## Matching a prescribed effective hole mass within a set of crystals of three elements

Which of 14 crystals of three elements has an effective hole mass of 0.7 mₑ, within 0.1 mₑ? I calculate the effective hole mass candidate by candidate with PBE in CP2K. The crystal structures were relaxed beforehand with r2SCAN. Earlier calculations give the following band gap for the candidates.

```
candidate  structure  band gap (eV)
LuTaO4          P2/c           4.10
LuNbO4         P-4m2           1.37
Si3GeO8           C2           4.98
Y2Mg3Sb4       P-43m           1.04
Al3Sb2As          Cc           1.21
Al4GaAs5          Cm           1.53
Pb2OF2          Cmmm           1.32
SiSn3O8         C2/m           1.24
Al2GaAs3        Imm2           1.41
Zr3HfSe8        Amm2           0.36
CaGe6N8         Imm2           3.00
TiSi3O8         Fmm2           4.19
MgZn4O5       P6_3mc           1.06
Hf3TiO8        Pm-3m           1.61
```

Among crystals of three elements, a larger band gap has mostly gone with a larger effective hole mass in earlier results. I let this guide my choice.

I start with LuTaO4. Its effective hole mass comes out as 2.0 mₑ.

The value is above the target. I move to Al4GaAs5, whose band gap is smaller (1.53 eV), and obtain 0.2 mₑ.

The value is below the target. I move to CaGe6N8, whose band gap is larger (3.00 eV), and obtain 1.5 mₑ.

A straight line through the last two results puts the target at a band gap of about 2.10 eV. Among the remaining candidates, Hf3TiO8 comes nearest (1.61 eV). It gives 0.7 mₑ.

This crystal is the one I was looking for, so the search ends here.